Tuning the band gap of Ga2SeS (single layer) by biaxial strain in its plane

The biaxial strain in its plane at which Ga2SeS (single layer) has a band gap of 1.77 eV (tolerance 0.06 eV) is determined from a series of PBEsol calculations with VASP. Calculations are available only at 0, +1.5, +3 and +4.5 %.

An initial calculation at 0 % gives 2.32 eV. The value from the first run, taken at the outermost setting, was too high. This left one side of the range open, and +3 % was tried next, with the result 1.66 eV. Runs at 0 % and +3 % enclose the target. The intermediate setting +1.5 % gives 1.98 eV. The search ends without a match. Settings +1.5 % and +3 % are neighbours and their results enclose 1.77 eV, yet both fall outside the tolerance. Closest: +3 %, 1.66 eV. Interpolated setting for the target: about +2.5 %.

The following table lists all runs, ordered by time of execution.

\begin{tabular}{lr}
\hline
strain (\%) & band gap (eV) \\
\hline
0 & 2.32 \\
3 & 1.66 \\
1.5 & 1.98 \\
\hline
\end{tabular}